Determination of the biaxial strain in the (10-10) plane that gives Ti2SiC (R-3m) the required density

The biaxial strain in the (10-10) plane is varied until the density of Ti2SiC (R-3m) equals 4.23 g/cm³ to within 0.01 g/cm³. Each run is a calculation with MACE-MPA-0 in MACE 0.3.16. Calculations are available only at the following settings: -0.75, 0, +0.75 and +1.5 %.

An initial calculation at 0 % yields 4.31 g/cm³. The present value is too high. As stretching a crystal usually lowers its density, the appropriate next setting is +1.5 %. The calculation at this setting gives 4.23 g/cm³. As this lies within the tolerance, the search terminates here.